**Finding the biaxial strain in the (001) plane that gives Si3Ge2SnC2 (Cm) a chosen mean nearest-neighbour distance**

At which biaxial strain in the (001) plane does the mean nearest-neighbour distance of Si3Ge2SnC2 (Cm) reach 2.079 Å, within 0.001 Å? We answer this with PBE calculations in SIESTA. The setting must come from the list -1, -0.5, 0, +0.5 and +1 %, as these are the only values at which a run is possible.

We start the search at 0 %, which gives 2.086 Å. The value so far is too high. Since stretching a crystal usually moves its atoms apart, the next run moves to -1 %, which gives 2.079 Å. That meets the target: at -1 % the value is 2.079 Å, after two runs.